Which of 11 crystals of space group Pm that contain phosphorus has a transverse speed of sound of 2.967 km/s, within 0.040 km/s? We calculate the transverse speed of sound one candidate at a time with PET-OMat-S in UPET. The candidates and their mean nearest-neighbour distance, as found in earlier calculations, are these:

```
candidate      mean nearest-neighbour distance (Å)
AlIn5P6                                     2.5077
Al3GaP2N2                                   2.0464
Ta2WMoP4                                    2.4925
Al3In3SbAs2P3                               2.5019
Al2Ga4Sb3P3                                 2.4591
Al6Sb3As2P                                  2.5248
Al6As5P                                     2.4491
Ta2NbMoP4                                   2.5014
Al2Ga4P3N3                                  2.0691
Al8As5P3                                    2.4248
Al3In5Sb6P2                                 2.6332
```

Earlier results for crystals of space group Pm that contain phosphorus show that those with a larger mean nearest-neighbour distance mostly have a lower transverse speed of sound. We use this to guide the choice.

We start with Ta2NbMoP4. Its transverse speed of sound comes out as 3.187 km/s. The value is above the target. A larger mean nearest-neighbour distance is therefore sought, and Al6Sb3As2P (2.5248 Å) is calculated next, giving 2.975 km/s. That matches the target within the tolerance. This crystal is the one we were looking for.